## Selection among elemental crystals by shear modulus

The search covers 11 elemental crystals. Target: a shear modulus of 77.26 GPa, tolerance 6.00 GPa. Each candidate is calculated separately with TPSS in VASP. Known mean nearest-neighbour distances of the candidates, from earlier calculations, are as follows.

```
candidate,mean nearest-neighbour distance (Å)
Ti (fcc),2.885
Cu (fcc),2.534
W (bcc),2.749
Sb (Pm-3m),3.094
Ta (bcc),2.854
Pd (fcc),2.761
Ge (Pm-3m),2.638
Rh (fcc),2.689
Au (fcc),2.912
Bi (Pm-3m),3.254
Ir (fcc),2.727
```

The choice of candidate follows a trend seen in earlier results for elemental crystals. There, a larger mean nearest-neighbour distance mostly comes with a lower shear modulus. Starting with Rh, the calculated shear modulus is 166.79 GPa. The result is above the target, so the next candidate has a larger mean nearest-neighbour distance: Au, at 2.912 Å. It gives 26.80 GPa. A straight line through the last two results places the target at a mean nearest-neighbour distance of about 2.832 Å. Of the remaining candidates, Ta is nearest, at 2.854 Å, and gives 77.32 GPa. This crystal meets the target of 77.26 GPa within tolerance. The search ends after three runs.